### In search of the right biaxial strain in the (001) plane: the density of NaSb (P4/mmm)

The aim here is to find the biaxial strain in the (001) plane at which NaSb (P4/mmm) attains a density of 4.551 g/cm³, to within 0.010 g/cm³. The answer comes from calculations with PBEsol, run in SIESTA. Within this study, a crystal can be computed at -1, 0, +1 and +2 % only.

An initial run is made at 0 %, and it gives 4.705 g/cm³.
It is well established that stretching a crystal usually lowers its density. As the current result was too high, the setting +1 % was the sensible next choice, and it returned 4.627 g/cm³.
Drawing a straight line through the last two points places the target near +2.0 %. The run is made at +2 %, the nearest possible setting, and returns 4.553 g/cm³.
That is close enough to the target of 4.551 g/cm³, so the search stops after three runs.

The runs described above are gathered here in a single table, arranged in the order of their execution.

| strain (%) | density (g/cm³) |
|---|---|
| 0 | 4.705 |
| 1 | 4.627 |
| 2 | 4.553 |